# Band gap among crystals that contain gallium

Using HSEsol in VASP, we calculate the band gap of 11 crystals that contain gallium one by one until we find a band gap of 3.75 eV within 0.10 eV. The crystal structures had been relaxed with PBE before these calculations. The following table gives the known mean atomic mass of each candidate.

\begin{tabular}{lr}
\hline
candidate & mean atomic mass (u) \\
\hline
ScGa2InO6 (R3) & 40 \\
CaGa2P2 (P6\_3/mmc) & 48 \\
Ga4SbAs3 (P-43m) & 78 \\
Ga7Sb3P4 (R3) & 70 \\
GaInO3 (R3c) & 47 \\
ScAlGa2N4 (Pm) & 33 \\
GaInO3 (R32) & 47 \\
GaCuTeS (I2\_12\_12\_1) & 73 \\
GaAlAs2 (R3m) & 62 \\
GaN (NiAs type) & 42 \\
GaInAsP (P3m1) & 73 \\
\hline
\end{tabular}

Among crystals that contain gallium, a higher mean atomic mass has so far mostly gone with a smaller band gap. This guides the choice of the next candidate.

We start with CaGa2P2 and obtain 0.64 eV. The result is below target, so ScAlGa2N4, with a lower mean atomic mass of 33 u, is next. It gives 3.76 eV. This is the crystal that meets the target of 3.75 eV, so the search is complete.